Finding a target minimum direct gap among crystals of three elements

Which of 14 crystals of three elements has a minimum direct gap of 1.314 eV, within 0.100 eV? The minimum direct gap is calculated for one candidate at a time, with PBEsol in VASP.

The formation energy of each candidate is known from earlier calculations and is listed in the following table.

```json
[
  {"candidate": "In3SbS3 (R3c)", "formation energy (eV/atom)": -0.36},
  {"candidate": "RbLaS2 (R-3m)", "formation energy (eV/atom)": -1.91},
  {"candidate": "Ba5Se4S (Immm)", "formation energy (eV/atom)": -2.08},
  {"candidate": "LiCuCl2 (P4/mmm)", "formation energy (eV/atom)": -0.78},
  {"candidate": "Al3In5N8 (P3m1)", "formation energy (eV/atom)": -0.48},
  {"candidate": "Ag2CO3 (P2_1/m)", "formation energy (eV/atom)": -0.78},
  {"candidate": "Si3SnC4 (Amm2)", "formation energy (eV/atom)": 0.09},
  {"candidate": "Al2AsP (Pm)", "formation energy (eV/atom)": -0.50},
  {"candidate": "Ge4Te3Se (Pm)", "formation energy (eV/atom)": -0.12},
  {"candidate": "YGa5N6 (P-3m1)", "formation energy (eV/atom)": -0.38},
  {"candidate": "BaGeF6 (R-3m)", "formation energy (eV/atom)": -3.13},
  {"candidate": "VPO5 (P4/n)", "formation energy (eV/atom)": -2.33},
  {"candidate": "Zr3TiSe8 (I-42m)", "formation energy (eV/atom)": -1.04},
  {"candidate": "CaSnO3 (R-3)", "formation energy (eV/atom)": -2.38}
]
```

In earlier results for crystals of three elements, the formation energy and the minimum direct gap mostly move in opposite directions: a higher formation energy goes with a smaller minimum direct gap. This is used to select the next candidate.

1. For YGa5N6, taken first, the result is 0.803 eV.
2. The result falls short of the target. The next candidate therefore has a lower formation energy: LiCuCl2 (−0.78 eV/atom), which gives 1.490 eV.
3. Since the value lies above the target, Al2AsP follows, with its higher formation energy of −0.50 eV/atom. It yields 1.254 eV.

This agrees with the target of 1.314 eV within the tolerance, which identifies the crystal sought after three runs.